The question was at which biaxial strain in the (001) plane the minimum optical phonon frequency of MgZnO2 (Cmmm) came to 65.11 cm⁻¹, within 0.50 cm⁻¹. This was answered by PET-OMAD-S calculations in UPET 0.3.1. The runs were limited to -1.6, -0.8, 0, +0.8 and +1.6 %. No other settings were possible.

First run at -1.6 %: 62.74 cm⁻¹.

The result of the first run, made at an end of the range of settings, was too low. That left only the settings on one side. -0.8 % was tried next and gave 64.89 cm⁻¹.

With 64.89 cm⁻¹ at -0.8 %, the target was met. Search complete after two runs.